# Finding the pressure that gives YAlO3 (cubic perovskite) a target density

Calculations with PBE in VASP are used to find out at which pressure the density of YAlO3 (cubic perovskite) equals 5.43 g/cm³, to within 0.02 g/cm³. Only the settings 0, 5, 10 and 15 GPa can be computed.

Starting at 10 GPa, the calculation returns 5.56 g/cm³.

Because pressure raises the density, and the value so far is too high, the workflow moves to 0 GPa. This run gives 5.32 g/cm³.

A linear estimate from the last two results places the target near 4.6 GPa. The next run is therefore at 5 GPa, the closest setting available, and it gives 5.44 g/cm³.

With this result inside the tolerance, the workflow stops, having used three runs in total.